Among 10 crystals that contain lithium, a crystal with an electronic permittivity of 3.11, within 0.20, is sought. Candidates are calculated one after the other with PBE in VASP 6.6.1.

The band gap of each candidate, as known from earlier calculations, is listed in the following table.

```
candidate  structure  band gap (eV)
Na3LiI4        P-43m           3.83
Li2TaNbO6     P4/mmm           1.56
LiO            P-62m           1.84
LiAlO2      P6_3/mmc           3.92
KLiSO4          P6_3           5.35
LiCl       CsCl type           4.41
Li2ZrN2        P-3m1           1.71
Na3LiCl4       P-43m           4.98
Li6WO6           R-3           3.32
LiAgH2        Pmn2_1           1.75
```

Among crystals that contain lithium, a larger band gap has mostly been found together with a lower electronic permittivity in earlier results. The choice of the next candidate is guided by this. A first calculation was made for Li2ZrN2, giving 7.64. That is too high, so the next candidate should have a larger band gap: Na3LiCl4, with a band gap of 4.98 eV. It gives 2.16. From a straight line through the last two points, the target is expected at a band gap of about 4.41 eV. The run was made for LiCl, whose band gap of 4.41 eV is closest, giving 3.11. This is the crystal that was looked for, and no further candidates are examined. In total, three runs were required.